**Search for a target volume per atom among crystals that contain zinc**

We sought the crystal among 11 crystals that contain zinc whose volume per atom is 12.145 Å³, within 0.500 Å³. The volume per atom was calculated for one candidate at a time with PBEsol in VASP 6.6.1. The following table lists the mean atomic mass, which is known for every candidate.

| candidate | mean atomic mass (u) |
|---|---|
| MgZnSi2N4 (P3m1) | 25 |
| La3ZnTl2 (P-3m1) | 148 |
| ZnAg6Sn (Pmm2) | 104 |
| Zn3HgSeS3 (P3m1) | 71 |
| Zn6Se5S (P31m) | 68 |
| ZnSnO3 (R3m) | 46 |
| Zn5Hg3SeS7 (P3m1) | 77 |
| ZnCdSeS (Pmm2) | 72 |
| Zn3WN4 (P2_1) | 55 |
| ZnInCdNi (P4mm) | 88 |
| Mg7ZnO8 (P2/m) | 23 |

The search is guided by a trend seen in earlier results for crystals that contain zinc. In these, a higher mean atomic mass is mostly accompanied by a larger volume per atom.

La3ZnTl2 was calculated first and gave a volume per atom of 28.654 Å³. To lower the result, the next candidate needed a lower mean atomic mass. ZnSnO3, with 46 u, gave 11.847 Å³. It is therefore the crystal that was looked for. The search required two runs.